# Screening crystals that contain nitrogen for a wanted electronic permittivity

Here the search is over 13 crystals that contain nitrogen for an electronic permittivity of 5.866, allowing 0.100. The calculations are done one at a time with PBEsol in VASP. The minimum direct gap values below come from earlier calculations, one for each candidate.

```
candidate	structure	minimum direct gap (eV)
B4PN3	P-43m	1.516
SnBN2Cl	I-4m2	1.338
KCSN	Pbcm	4.003
Ti2CN4	P-3m1	1.379
LuAl3N4	P3m1	2.868
Ge3N4	I-43d	1.916
ScAl5N6	C2/m	3.142
BaSi6N8	Imm2	3.579
HfSi3Ge2N8	C2	1.972
AlBN2	C2	2.598
ZrSiN2O	Cc	3.362
ScGaInBN4	P2/m	1.657
TiSi4GeN8	F-43m	3.113
```

Earlier results for crystals that contain nitrogen suggest that a larger minimum direct gap usually goes with a lower electronic permittivity, and we use that to guide the choice. The first candidate is AlBN2, with an electronic permittivity of 5.016. Too low, so the next choice is HfSi3Ge2N8, whose minimum direct gap is smaller at 1.972 eV. The result is 5.828. That is within tolerance, so this crystal is the answer to the search.